We seek the pressure at which SiO2 (P3_221) has a maximum zone-centre phonon frequency without LO shift of 1154.8 cm⁻¹, to within 0.5 cm⁻¹. The answer comes from r2SCAN calculations run in the unnamed plane-wave code. Calculations are available only at 0, 1.5, 3 and 6 GPa.

At 0 GPa, the first calculation gives 1163.8 cm⁻¹. The opening run, at an outermost setting, returned a value above the target. All remaining candidates lie on one side of it. The search continues with 1.5 GPa, which gives 1159.3 cm⁻¹. Fitting a straight line through the last two runs suggests about 3.0 GPa. At 3 GPa, the nearest available setting, the value is 1156.7 cm⁻¹. The right direction is now known, but more is needed. The next run at 6 GPa gives 1154.6 cm⁻¹. With this value the target is reached within the tolerance. The search is complete. Interpolation between the calculated points gives about 5.71 GPa for a value of exactly 1154.8 cm⁻¹.

The complete sequence of runs is given in the table that follows.

```
pressure (GPa)  max. phonon at Γ, no LO shift (cm⁻¹)
0                                             1163.8
1.5                                           1159.3
3                                             1156.7
6                                             1154.6
```